Here is how I searched the 12 crystals of two elements for one with a maximum zone-centre phonon frequency without LO shift of 94.3 cm⁻¹, to within 20.0 cm⁻¹. Each maximum zone-centre phonon frequency without LO shift was calculated separately with PET-MAD-S 1.6 in UPET.

Earlier calculations give the mean nearest-neighbour distance for every candidate, and I have collected these in the following table.

| candidate | structure | mean nearest-neighbour distance (Å) |
|---|---|---|
| TaW | Cmmm | 2.796 |
| ZrAs | rock salt | 2.733 |
| RbBr | rock salt | 3.469 |
| Ge3Sb4 | P31c | 2.669 |
| InTe | rock salt | 3.118 |
| Zn2C | Pnnm | 2.033 |
| Si11Sn5 | Pm | 2.441 |
| PtRh3 | Cu3Au type | 2.714 |
| AlMo3 | Immm | 2.648 |
| Cd2Au | I4/mcm | 2.841 |
| Sc2O3 | Ia-3 | 2.085 |
| ZrV9 | P-6m2 | 2.689 |

Earlier results for crystals of two elements show that those with a larger mean nearest-neighbour distance mostly have a lower maximum zone-centre phonon frequency without LO shift, and I used this to guide the choice. For Ge3Sb4, the first one I calculated, the result was 224.1 cm⁻¹. Being too high, the result pointed to a crystal with a larger mean nearest-neighbour distance. That was Cd2Au, at 2.841 Å, with a result of 193.8 cm⁻¹. From a straight line through the last two results I estimated a mean nearest-neighbour distance of about 3.406 Å, and RbBr, at 3.469 Å, was the closest one still untried. Its result was 87.0 cm⁻¹. That matches 94.3 cm⁻¹, so this crystal is the one the search was after.